We want to find the biaxial strain in the (001) plane at which Sr2SiCN4 (C2/m) has a band gap of 1.424 eV, allowing 0.020 eV either way. Each run is a calculation with PBEsol in SIESTA. Runs are available at -2.4, -1.6, -0.8 and 0 % and at no other settings.

The first run, at −1.6 %, gives 1.245 eV.

This falls short of the target. To find out which way to move, we make a second run at −0.8 %, which gives 1.341 eV.

A linear estimate from the last two runs points to about −0.11 %. The nearest setting available is 0 %, and there the result is 1.432 eV.

That is within the tolerance, and no further runs are needed.